How the biaxial strain in the (11-20) plane sets the volume per atom of HfW2MoN4 (P-3m1)

This section asks which biaxial strain in the (11-20) plane gives HfW2MoN4 (P-3m1) a volume per atom of 10.62 Å³, within 0.02 Å³. Each run is an r2SCAN calculation in VASP 6.6.1. Runs can be carried out at -1.2, 0, +1.2 and +2.4 % but not in between or beyond these settings.

At 0 %, the starting point, the result is 10.45 Å³. It is well established that stretching a crystal usually gives it more volume. With the current value too low, the sensible next choice is +2.4 %, and it yields 10.78 Å³. A straight line through the last two runs reaches the target at about +1.2 %. The nearest available setting is +1.2 %, which gives 10.61 Å³. This meets the tolerance, and the search ends here, having taken three runs in total.